The aim is to find, among 14 crystals of the WC type, one with a volume per atom of 22.7 Å³, within 2.0 Å³. Candidates are calculated one by one with PBE in the unnamed code. The table lists the known mean atomic mass of each candidate.

```
candidate,mean atomic mass (u)
BiTe,168.29
RbPd,95.94
GaN,41.87
SiC,20.05
ScBr,62.43
MnAs,64.93
BTe,69.20
CsCu,98.23
CsEu,142.44
WBi,196.41
EuBi,180.47
TaOs,185.59
CsAs,103.92
KF,29.05
```

Earlier results for crystals of the WC type show that a higher mean atomic mass mostly goes with a larger volume per atom. This guides the choice.

1. The first candidate is EuBi, with a volume per atom of 36.1 Å³.
2. Above the target. Next is CsEu, whose mean atomic mass is lower at 142.44 u, giving 69.1 Å³.
3. The result for CsEu moved away from the target, against the rule of thumb, so the mean atomic mass is not all that counts. The search goes on. A lower mean atomic mass should lower the result, so SiC (20.05 u) follows and gives 9.1 Å³.
4. The last two results, joined by a straight line, place the target at a mean atomic mass of about 47.79 u. GaN, at 41.87 u, is nearest and gives 10.3 Å³.
5. A higher mean atomic mass should raise the result, so CsCu (98.23 u) follows and gives 50.6 Å³.
6. A linear estimate gives a mean atomic mass of about 59.21 u for the target. Among those left, ScBr with 62.43 u is closest, and its value is 21.3 Å³.

This crystal is the one sought, and the search ends.